# Finding the biaxial strain in the (001) plane that gives SiO2 (rutile) a target band gap

This section determines the biaxial strain in the (001) plane for which SiO2 (rutile) attains a band gap of 5.304 eV, to within 0.010 eV, using PBE calculations in Quantum ESPRESSO. The calculations are possible at the settings -1.5, -1, -0.5 and 0 % and at no others.

At −1 %, the first run gives a value of 5.229 eV. This falls short of the target. To learn which way the setting has to go, a second run is made at −1.5 %, giving 5.310 eV. This is within the tolerance, and the search ends here after two runs.